Calculations with PBE in VASP, made for one candidate at a time, are to find which of 11 crystals of space group I4_1md has a volume per atom of 16.3 Å³, within 0.6 Å³.

Below, each candidate is listed with its mean atomic mass, which is already known.

| candidate | mean atomic mass (u) |
|---|---|
| PbSe | 143.1 |
| RbSi2 | 47.2 |
| ZrB2 | 37.6 |
| WSi2 | 80.0 |
| NbP | 61.9 |
| CaO | 28.0 |
| Ti | 47.9 |
| NaCl | 29.2 |
| PbS | 119.6 |
| ZnO | 40.7 |
| BeS | 20.5 |

Since earlier results for crystals of space group I4_1md mostly pair a higher mean atomic mass with a larger volume per atom, the candidates are chosen accordingly.

1. For ZrB2, the first candidate, the calculated volume per atom is 10.6 Å³.
2. To raise the value, a crystal with a higher mean atomic mass is needed. WSi2, with 80.0 u, gives 16.5 Å³.

This crystal meets the target, and the search ends after two runs.